Out of 8 crystals of space group I-42m, which one has a band gap of 0.56 eV (within 0.04 eV)? To find out, we calculated the band gap for the candidates one after the other, using PBEsol in GPAW 26.7.0 with local orbitals. Before these calculations, the crystal structures had been relaxed with PBE. Here is the mean atomic mass of each candidate, which is known before the search starts.

| candidate | mean atomic mass (u) |
|---|---|
| Ga2FeSe4 | 73.0 |
| HfCu4S4 | 62.3 |
| HfAg4S4 | 82.0 |
| HfAu4S4 | 121.6 |
| MnGa2Se4 | 72.9 |
| GaInTl2Se4 | 113.6 |
| KAg2PS4 | 51.8 |
| MgGa2Se4 | 68.5 |

For crystals of space group I-42m, a higher mean atomic mass usually goes along with a smaller band gap, based on earlier results. This helped us choose the next candidate.

1. For HfCu4S4, our first candidate, we get a band gap of 1.41 eV.
2. This is too high, so next we tried a crystal with a higher mean atomic mass: GaInTl2Se4, whose mean atomic mass is 113.6 u. It gives 0.57 eV.

Since this is within the tolerance of the target, we can stop here.